## Search among crystals that contain germanium for a target minimum direct gap

Among 15 crystals that contain germanium, one with a minimum direct gap of 5.740 eV is sought. The tolerance is 0.200 eV. Candidates are calculated one after another with r2SCAN in the unnamed code.

The table shows the mean nearest-neighbour distance for each candidate. These values were obtained in earlier calculations.

| candidate | mean nearest-neighbour distance (Å) |
|---|---|
| ZnAu2GeTe2Se2 (P1) | 2.47 |
| Si2GeSnO8 (P1) | 1.68 |
| Si7Ge (Pmm2) | 2.36 |
| Si3Ge11 (R3m) | 2.42 |
| ZrGe2SnO6 (Fm-3m) | 2.19 |
| LuNbSiGeO8 (I-4m2) | 1.76 |
| Si2GeN4 (I-42d) | 1.76 |
| ZnAg2GeTe4 (I-4) | 2.67 |
| Ti2ZnGeO6 (R3) | 1.92 |
| NbAlSiGeO8 (I-4m2) | 1.73 |
| SiGeN2O (Cc) | 1.69 |
| Ge3P4 (P31c) | 2.33 |
| Ge3TeS2 (P-3m1) | 2.77 |
| LiGeBO4 (I-4) | 1.59 |
| GeSnO4 (Cmmm) | 1.92 |

The choice of candidates is guided by earlier results. For crystals that contain germanium, those with a larger mean nearest-neighbour distance mostly have a smaller minimum direct gap.

A first calculation for Ge3P4 yields a minimum direct gap of 0.693 eV.

The result is too low. So the search turns to a smaller mean nearest-neighbour distance. The choice is LiGeBO4, at 1.59 Å. Its result is 5.846 eV.

The result matches the target of 5.740 eV within the tolerance. The search ends with this crystal.